**Finding the pressure at which NbN (rock salt) reaches a chosen volume per atom**

Suppose we need NbN (rock salt) with a volume per atom of 10.68 Å³, within 0.02 Å³. Which pressure achieves this? Calculations with PBE in Quantum ESPRESSO will tell. Calculations are available only at the following settings: 0, 4, 8 and 12 GPa.

A first calculation at 8 GPa returns 10.55 Å³. The value so far is too low. Because pressure lowers the volume per atom, the next setting should lie on the side this indicates, so we try 0 GPa. It gives 10.81 Å³.

Next, a straight line through the two latest points suggests about 4.0 GPa. The nearest available choice, 4 GPa, yields 10.67 Å³. That value lies close enough to the target of 10.68 Å³, and the search stops after three runs.